This section determines the pressure at which the lattice parameter a of Fe3CoNi2 (Pmmm) reaches 2.494 Å, within 0.002 Å, using PBE calculations in the unnamed plane-wave code. Calculations are available only at the settings 0, 2.5, 5 and 7.5 GPa.

The search begins at 0 GPa, where the result is 2.517 Å.

Physical reasoning fixes the next step. The present value is too high, and pressure usually shortens the lattice parameters, so the search continues with 5 GPa, giving 2.495 Å.

This value lies within the tolerance of the target, so the search stops here.